The target is an effective electron mass of 0.11 mₑ, within 0.02 mₑ. There are 11 crystals that contain indium to choose from. Each is calculated in turn with PBEsol in VASP 6.6.1.

Earlier calculations report the band gap for all candidates. The values are collected in the following table.

```
candidate	structure	band gap (eV)
AlIn5P6	P-4m2	0.9
AlGaIn2As3P	Cm	0.5
Sc4AlIn3N8	Pm	1.1
AlIn3Cu4O8	C2/m	0.5
AlGa4InP6	Cm	1.2
AlInB2O6	R-3	4.0
AlInAs2	Pmc2_1	0.7
Al5InP6	P31m	1.7
YInO3	P3m1	2.0
AlIn2N3	C2/c	0.9
LiIn2AgSe4	I-4	0.8
```

Among crystals that contain indium, a larger band gap mostly goes with a larger effective electron mass. This follows from earlier results and guides the search. The first candidate is AlInB2O6. Its effective electron mass comes out at 0.62 mₑ. This is too high, so the next candidate has a smaller band gap: AlGa4InP6, with 1.2 eV. It gives 0.22 mₑ. Too high. A crystal with a smaller band gap is next. AlInAs2 has 0.7 eV and gives 0.06 mₑ. This is under the target. Next is AlIn2N3, with a larger band gap of 0.9 eV. The result is 0.14 mₑ. The result is above the target. The next choice is LiIn2AgSe4, with a smaller band gap of 0.8 eV. It gives 0.11 mₑ. The value fits the target within the tolerance. The search ends after five runs.